The task is to find the biaxial strain in the (010) plane at which TiTa2Nb2N5 (C2/m) has a volume per atom of 10.804 Å³, within 0.020 Å³. Each trial is a PBEsol calculation in the unnamed code. It should be borne in mind that the computations are limited to 0, +1, +2 and +3 %.

We begin at 0 % and obtain 10.305 Å³.

It is known that stretching a crystal usually gives it more volume. With the present result too low, that points us towards +2 %, and the calculation there gives 10.632 Å³.

The straight line through the last pair of points crosses the target at about +3.1 %, so the next run is at +3 %, the nearest setting. It yields 10.798 Å³.

The value is now close enough to 10.804 Å³, and no further runs are needed.